Task: find which of 8 crystals that contain arsenic has a longitudinal speed of sound of 5.1 km/s, within 0.1 km/s. The longitudinal speed of sound is calculated for one candidate at a time, with PET-OMat-S in UPET 0.3.1. Mean nearest-neighbour distance for each candidate, known from earlier calculations:

\begin{tabular}{lr}
\hline
candidate & mean nearest-neighbour distance (Å) \\
\hline
Al2Ga2SbAsP2 (P-4) & 2.439 \\
Ga2In2Sb3As (Cm) & 2.644 \\
GaBAsP (Pmm2) & 2.161 \\
ZnAsS (Pnma) & 2.384 \\
Cs3SbAsI9 (P3m1) & 3.186 \\
TiInAs2 (P3m1) & 2.562 \\
K4Na2Al2As3P (Cm) & 2.851 \\
Ga2BSb2As (Imm2) & 2.360 \\
\hline
\end{tabular}

Earlier results on crystals that contain arsenic are used here. In that group, the longitudinal speed of sound is mostly lower where the mean nearest-neighbour distance is larger.

We start with ZnAsS. Result: 4.0 km/s. Too low. We choose GaBAsP, with a smaller mean nearest-neighbour distance of 2.161 Å. It gives 6.4 km/s. The last two results, on a straight line, point to a mean nearest-neighbour distance of about 2.282 Å. Ga2BSb2As (2.360 Å) is nearest and gives 4.4 km/s. Summary after three runs: the wanted crystal should have a mean nearest-neighbour distance from 2.161 Å to 2.360 Å. This estimate comes from the results and the search rule. No remaining candidate fits the interval. The best result was 4.4 km/s, for Ga2BSb2As.